We looked for the biaxial strain in the (100) plane that brings the strain normal to the plane of Si7Ge8Sn (Pm) to -0.62 %, with a tolerance of 0.10 %, using PET-OMat-S in UPET 0.3.1. Our choice was restricted to the settings we could actually run, which were -2, -1, +1 and +2 %.

The first run, at -1 %, gives 0.64 %.

Our current value is too high. From physics we expect that a crystal that is stretched in a plane usually gets thinner across it. Following that, we chose +1 %, and it gave -0.57 %. This is close enough to -0.62 %, and we are done after two runs.